# Screening of crystals of space group P-43m that contain carbon for a specified shear modulus

To find which of 10 crystals of space group P-43m that contain carbon reaches a shear modulus of 185.6 GPa to within 6.0 GPa, candidates were calculated in turn using PET-OMAD-S as implemented in UPET. Earlier calculations give the mean nearest-neighbour distance for each candidate, as shown below.

| candidate | mean nearest-neighbour distance (Å) |
|---|---|
| Zr3SnC4 | 2.1836 |
| HfTi3C4 | 2.0513 |
| Si4GeC3 | 1.9936 |
| HfW3C4 | 2.0348 |
| Ge3C5 | 1.7666 |
| Si3PbC4 | 1.9569 |
| Ge5C3 | 2.0804 |
| Si5C3 | 1.9877 |
| Si3C5 | 1.7326 |
| Ge7C | 2.2141 |

Among crystals of space group P-43m that contain carbon, a larger mean nearest-neighbour distance has in earlier results mostly gone with a lower shear modulus, which served as a guide in choosing the next candidate.

The initial candidate, Zr3SnC4, has a calculated shear modulus of 39.6 GPa. Since the value falls short of the target, the next candidate is Ge3C5, whose mean nearest-neighbour distance is smaller at 1.7666 Å. Its result is 186.3 GPa. This crystal is therefore the one that was sought, and the search ended there.